A search of films with (10-10) faces that contain tellurium for a specified minimum direct gap

The task was to identify which of 8 films with (10-10) faces that contain tellurium has a minimum direct gap of 1.588 eV within 0.060 eV. The minimum direct gap was computed successively for individual candidates with r2SCAN in VASP 6.6.1. Values of the mean nearest-neighbour distance from earlier calculations are collected for all candidates in the following table.

```
candidate	crystal structure	film	mean nearest-neighbour distance (Å)
HgTe(10-10)	wurtzite	15.9 Å	2.81
Mg3Zn2CdTe6(10-10)	P31m	6.7 Å	2.66
Cd3TeSe2(10-10)	P6_3mc	3.8 Å	2.62
MgTe(10-10)	P6_422	10.3 Å	2.75
CdTe(10-10)	wurtzite	15.8 Å	2.80
ZnTe(10-10)	P6_3mc	7.4 Å	2.56
NaLaTe2(10-10)	R-3m	6.6 Å	3.06
Pb6Te5Se(10-10)	P-3m1	7.8 Å	3.01
```

Among films with (10-10) faces that contain tellurium, a larger mean nearest-neighbour distance has mostly been found together with a smaller minimum direct gap in earlier results, and the selection of candidates was guided accordingly.

The calculation for MgTe(10-10), taken first, gives 2.400 eV. Since the result is too high, Pb6Te5Se(10-10), whose mean nearest-neighbour distance is larger at 3.01 Å, was calculated next, giving 0.885 eV. Since the result is too low, HgTe(10-10), whose mean nearest-neighbour distance is smaller at 2.81 Å, was calculated next, giving 0.407 eV. Contrary to the rule of thumb, the result for HgTe(10-10) moved away from the target, indicating that the mean nearest-neighbour distance is not the only factor. With the value below the target, the search moved to CdTe(10-10), a crystal with a smaller mean nearest-neighbour distance (2.80 Å), which gives 1.554 eV. This crystal thus satisfies the target of 1.588 eV within the tolerance and is the one sought.